Biaxial strain in the (0001) plane and the density of states near the Fermi level of V3BiSb (R-3m)

Calculations with PBEsol in Quantum ESPRESSO 7.5 were used to find at which biaxial strain in the (0001) plane the density of states near the Fermi level of V3BiSb (R-3m) came to 1.04 states/eV per atom, within 0.01 states/eV per atom. The calculations could be set up only at the following settings: -0.5, 0, +0.5 and +1 %.

A first run was made at 0 %, giving 1.08 states/eV per atom. The value was above the target. With only one run the direction was unknown, so a second run followed at +1 %, giving 1.19 states/eV per atom.

A straight line through the last two runs reached the target at about −0.36 %. The nearest available setting was −0.5 %, which gave 1.04 states/eV per atom. Since this lay within the tolerance, the search was complete.